A search among crystals of space group P2_1/c for a given formation energy

The goal is a formation energy of -2.220 eV/atom, within 0.090 eV/atom. We test 10 crystals of space group P2_1/c one by one, using PBEsol in VASP.

Earlier calculations give the volume per atom of each candidate:

| candidate | volume per atom (Å³) |
|---|---|
| Mg3WO6 | 10.21 |
| Na3YF6 | 14.22 |
| Sr2CaWO6 | 13.75 |
| Sn2P2O7 | 15.13 |
| K2Cd2O3 | 18.13 |
| CrInBr3 | 27.27 |
| TiTe2O6 | 16.11 |
| CoAgTe4 | 23.13 |
| SrBiO3 | 15.40 |
| WO3 | 13.63 |

For crystals of space group P2_1/c, volume per atom and formation energy mostly rise together in earlier results. A larger volume per atom therefore suggests a higher formation energy.

We start with CoAgTe4. It gives -0.138 eV/atom. Since the value is too high, we try WO3. Its volume per atom of 13.63 Å³ is smaller. The result is -2.211 eV/atom. The result is close enough to -2.220 eV/atom, so this is the crystal looked for.